### Finding the strain along [111] under uniaxial stress at which Li2InPd (F-43m) reaches a target uniaxial stress

Calculations with PET-OMat-S in UPET are used to find the strain along [111] under uniaxial stress at which the uniaxial stress of Li2InPd (F-43m) equals −1.73 GPa to within 0.20 GPa. Only the settings -2, -1, +1 and +2 % were available for the runs.

The first run, at +2 %, gives 1.59 GPa. It is known that more stretching needs more tensile stress. With the present value too high, the next run therefore uses −1 %, which yields −0.86 GPa. According to a linear estimate from the last two runs, the target lies near −2.1 %. The closest available setting, −2 %, gives −1.83 GPa. Here the tolerance is met, and the search stops after three runs in total.

The complete set of runs, arranged in the order in which they were made, is given in the table that follows.

```
strain (%)	uniaxial stress (GPa)
2	1.59
-1	-0.86
-2	-1.83
```